Candidates: 15 crystals that contain aluminium. Target minimum optical phonon frequency 161.73 cm⁻¹ ± 7.00 cm⁻¹. One calculation per candidate, PBEsol, Quantum ESPRESSO. Volume per atom for each candidate, from earlier calculations:

```
candidate   structure  volume per atom (Å³)
TiAl2Mo        I4/mmm                 15.18
ScAlN2         P4/nmm                  9.87
AlPt7           Fm-3m                 14.77
GaAl3As4        P-43m                 22.85
Al2GaAs3        I-4m2                 22.84
Al2CuRh        P4/mmm                 13.04
Al2CoRu       Heusler                 12.27
LiAlGeO4          I-4                 12.21
InAlN2          P-4m2                 12.74
Al2GaAs3         Imm2                 22.84
Al3AsP2         I-4m2                 21.22
LiAlCu2       Heusler                 12.18
TiTaAlMo         P4mm                 16.02
AlIn4Sb5        I-4m2                 33.39
AlGaIn2As4      P-4m2                 25.36
```

Among crystals that contain aluminium, those with a larger volume per atom have mostly had a lower minimum optical phonon frequency in earlier results, so the search uses volume per atom as a guide.

1. Run 1, AlIn4Sb5: minimum optical phonon frequency 33.93 cm⁻¹.
2. This is too low, so the next candidate has a smaller volume per atom: Al3AsP2, with 21.22 Å³. It gives 101.83 cm⁻¹.
3. Estimate by straight line: volume per atom ≈ 10.48 Å³. Next ScAlN2 (9.87 Å³): 168.97 cm⁻¹.
4. From the last two results, linearly, target at volume per atom ≈ 11.09 Å³. LiAlCu2 comes closest with 12.18 Å³ and gives 138.89 cm⁻¹.

After four runs, the search ends here. Judging by the results to date and the rule used to choose candidates, the volume per atom of the wanted crystal should lie between 9.87 Å³ and 12.18 Å³, but no remaining candidate has a volume per atom in that interval. The nearest was ScAlN2, with 168.97 cm⁻¹.